# Exercise: finding a target formation energy among crystals of space group R3m

In this exercise, the formation energy of 12 crystals of space group R3m is calculated one candidate at a time, using WC in SIESTA, until one comes within 0.02 eV/atom of −0.22 eV/atom.

The table below lists the volume per atom of every candidate, taken from earlier calculations.

| candidate | volume per atom (Å³) |
|---|---|
| GaInSbAs | 29.2 |
| Zn3Hg2SeS4 | 22.7 |
| Zr2Nb2MoN5 | 11.0 |
| Si4Sn | 22.9 |
| GaIn4AsP4 | 25.4 |
| MgIn3Pt2 | 21.4 |
| Ga3In2Sb4P | 29.8 |
| Ga2AsP | 21.8 |
| GaIn3N4 | 14.8 |
| Ga3InSb4 | 30.6 |
| Al4GaAsP4 | 21.2 |
| Al2AsP | 22.0 |

Previous work on crystals of space group R3m shows that a larger volume per atom mostly comes with a higher formation energy, which gives us a sensible order in which to try the candidates.

For Ga3InSb4, the first candidate, the calculated formation energy is −0.10 eV/atom. The value lies above the target, and the next choice is therefore GaInSbAs, with a smaller volume per atom of 29.2 Å³. Its result is −0.10 eV/atom. Since the value is too high, we try GaIn4AsP4, whose volume per atom is smaller at 25.4 Å³. The result is −0.21 eV/atom. That is within the tolerance, so the search ends here after three runs.